Our aim is to find the biaxial strain in the (0001) plane at which SiO2 (P3_121) has a band gap of 8.187 eV, within 0.010 eV. To this end we carry out a series of mBJ calculations in VASP 6.6.1. Before these calculations were made, the crystal structures had been relaxed with a different method, PBE. In answering this, we are restricted to the settings at which a run can be made, namely 0, +1.5, +3 and +4.5 %.

We begin at 0 %, where the calculation yields 8.286 eV. The first run was made at one end of the range of settings, and its value came out too high. Only settings on one side of it are left to try, so we turn next to +3 %, which gives 8.192 eV. That falls within the tolerance, so no further runs are needed, and the search is complete after two runs.